Task: search 16 crystals of space group C2/m for a volume per atom of 12.90 Å³ within 0.20 Å³, running EAM in LAMMPS for one candidate at a time.

The mean atomic mass of each candidate is already known:

| candidate | mean atomic mass (u) |
|---|---|
| Fe7Co | 56 |
| FeCo | 57 |
| Ni5Ag2 | 73 |
| CoCuAg2 | 85 |
| AlPb | 117 |
| TaW6 | 183 |
| Ta2W2Mo3 | 145 |
| Fe2Ni5 | 58 |
| Fe7Ni | 56 |
| PdPt4 | 177 |
| Ag | 108 |
| Co2NiPdPt2 | 112 |
| FeCo2Pd2 | 77 |
| Ni7Pt | 76 |
| Au2PdPt12 | 189 |
| Fe2CoNi4Pd | 64 |

For crystals of space group C2/m, earlier results show that those with a higher mean atomic mass mostly have a larger volume per atom, so the choice follows mean atomic mass.

We start with Ta2W2Mo3: 16.30 Å³.

Since the value is too high, Ag follows, its mean atomic mass being lower at 108 u. It yields 17.10 Å³.

The value for Ag is further off than before, against the rule of thumb. Mean atomic mass is not all that matters, and the search continues. To bring the value down, we choose a lower mean atomic mass. Fe7Co has 56 u and gives 11.65 Å³.

Linear estimate from the last two results: a mean atomic mass of about 68 u. The closest remaining candidate is Fe2CoNi4Pd, at 64 u. It gives 11.73 Å³.

Since the value is too low, FeCo2Pd2 follows, its mean atomic mass being higher at 77 u. It yields 12.84 Å³.

This is the crystal sought, found after five runs.